Screening of films that contain germanium for a given ionisation energy

The aim was to find which of 11 films that contain germanium has an ionisation energy of 4.74 eV, within 0.10 eV. Candidates were calculated one after another using HSE06@PBE in GPAW 26.7.0. All structures were first relaxed with PBEsol, a method other than the one used here. The band gap of each candidate is known from earlier calculations and is listed below.

| candidate | crystal structure | film | band gap (eV) |
|---|---|---|---|
| GeSnS2(010) | Cm | 3.9 Å | 1.78 |
| Ge4SnTe5(010) | Cm | 6.3 Å | 0.65 |
| GeSnN2(010) | Ima2 | 11.5 Å | 1.19 |
| MgGeN2(100) | Pna2_1 | 5.5 Å | 2.74 |
| CaLi2GeO4(100) | I-42m | 12.8 Å | 5.34 |
| Ge2N2O(110) | Cmc2_1 | 19.7 Å | 3.46 |
| Ge4TeSeS2(010) | Cm | 9.9 Å | 1.11 |
| Ge2PNO(010) | Cc | 12.4 Å | 2.21 |
| Si5Ge(100) | I-4m2 | 3.9 Å, H-capped | 2.89 |
| SiGe2Sn(110) | I-42d | 8.2 Å, H-capped | 1.70 |
| HfGeO4(010) | P2_1/m | 5.8 Å | 6.20 |

For films that contain germanium, earlier results indicate that the ionisation energy is mostly higher where the band gap is larger. The choice of candidates follows this trend.

1. We started with CaLi2GeO4(100), which gave 8.39 eV.
2. The value was too high. The next candidate, Ge4TeSeS2(010), has a smaller band gap of 1.11 eV, and it gave 4.98 eV.
3. A linear estimate from the last two results places the target near a band gap of 0.81 eV. The closest remaining candidate is Ge4SnTe5(010) (0.65 eV), which gave 4.77 eV.

It is therefore the crystal that was looked for. The search required three runs.